**On the strain along [010] under uniaxial stress required for a given density of Al4NiCuIr2 (Cmmm)**

For Al4NiCuIr2 (Cmmm), the strain along [010] under uniaxial stress is sought at which the density equals 9.85 g/cm³ within a tolerance of 0.01 g/cm³. The calculations are done with PBEsol in GPAW. Calculations can be carried out only at the following settings: -1.2, 0, +1.2 and +2.4 %.

The initial calculation at 0 % yields 9.89 g/cm³. It is known that stretching a crystal usually lowers its density. As the value so far is too high, the next setting lies on the side this indicates, and the run at +2.4 % gives 9.83 g/cm³. A straight line through the last two runs reaches the target at about +1.6 %. The nearest available setting is +1.2 %, which gives 9.86 g/cm³. This lies within the tolerance of the target value, and no further runs are needed.